Aim: a crystal among 15 crystals of space group R-3 that contain oxygen with an elastic constant C33 of 292.78 GPa, within 10.00 GPa. Method: rigid-ion Morse in LAMMPS, one candidate at a time. From earlier calculations I already have the mean nearest-neighbour distance for every candidate:

| candidate | mean nearest-neighbour distance (Å) |
|---|---|
| Al2O3 | 1.7688 |
| BaSnO3 | 2.1579 |
| Zn2SiSnO6 | 1.8456 |
| ScAlO3 | 1.8978 |
| Li8GeO6 | 1.9489 |
| Sc2O3 | 2.0755 |
| MgSiO3 | 1.7578 |
| MgSnO3 | 2.0207 |
| ZnSnO3 | 2.0128 |
| SiSn3O8 | 1.9234 |
| MgGeO3 | 1.8793 |
| ZrCoO3 | 2.0736 |
| MgTiO3 | 1.9290 |
| GeSn3O8 | 1.9657 |
| Sc4Zr2TiO12 | 2.0559 |

Among crystals of space group R-3 that contain oxygen, a larger mean nearest-neighbour distance has mostly gone with a lower elastic constant C33 in earlier results. I let this guide my choice.

For the first candidate, GeSn3O8, the result is 444.09 GPa. Since the result exceeds the target, I choose Sc2O3, with a larger mean nearest-neighbour distance of 2.0755 Å. It yields 218.53 GPa. From a straight line through the previous two points, I expect the target at a mean nearest-neighbour distance of roughly 2.0394 Å. I calculate Sc4Zr2TiO12 (2.0559 Å), the nearest one left, and obtain 286.76 GPa. With this crystal the target is met, and I end the search after three runs.